A target band gap among crystals of space group Pm

The aim is to find, among 16 crystals of space group Pm, one with a band gap of 4.42 eV, within 0.20 eV. Candidates are calculated one by one with HSE06 in VASP 6.6.1. Before these calculations, each structure was relaxed with PBEsol.

The table lists the known mean atomic mass for each candidate.

```
candidate       mean atomic mass (u)
Si2Ge3SnN8                        36
Mg2Cd3Hg3O8                       70
Zn3CdSe4                          78
ZrTi3O8                           30
Al3InSb2As2                       74
Sc2AlGaCd2O8                      39
YInN2                             58
Hg6Sn2TeSe7                      133
Al4Sb2AsP                         57
Ta4Te5Se                         144
Al3Ga3Sb2As2P2                    62
MgZn2CdTe4                        97
Zr3HfO8                           48
AlGa2InAs4                        73
NaNbO3                            33
AlGa3As3P                         61
```

Earlier results for crystals of space group Pm show that those with a higher mean atomic mass mostly have a smaller band gap. This guides the choice of candidate.

Starting with AlGa2InAs4 gives 1.07 eV. The result falls short of the target, so a crystal with a lower mean atomic mass follows. ZrTi3O8, with 30 u, gives 4.51 eV. This is the crystal that was looked for, so the search ends.